This study searches among 9 crystals that contain tellurium for one with a volume per atom of 24.0 Å³, to within 0.6 Å³, calculating candidates one by one with PBE in CP2K 2026.2. For all candidates, the mean atomic mass is known in advance, as shown below.

```
candidate      structure  mean atomic mass (u)
InSbTe2O2           Cmmm                  87.3
CuBiTeO           P4/nmm                 104.0
Ge4Bi3SbTe10          Pm                 128.6
Sc3ZrHf2FeTe2       Amm2                  99.3
WTeO6                R-3                  50.9
GaInHgTe4            I-4                 127.9
PdPtTe2Se2            Pm                 119.1
Zn5Te4S              R3m                  86.9
Sn3PbTe4           Pm-3m                 134.2
```

In earlier results for crystals that contain tellurium, candidates with a higher mean atomic mass have mostly had a larger volume per atom. This is used here to narrow the choice. For Sc3ZrHf2FeTe2, the first candidate, the result is 21.3 Å³. The result lies below the target, so the next choice is CuBiTeO, with a higher mean atomic mass of 104.0 u. This gives 20.2 Å³. Against the rule of thumb, CuBiTeO gave a value further from the target. The mean atomic mass alone does not decide the outcome, and the search goes on. To raise the value toward the target, we move to a higher mean atomic mass with PdPtTe2Se2, whose mean atomic mass is 119.1 u. Its result is 23.5 Å³. This crystal meets the requirement, and the search is complete after three runs.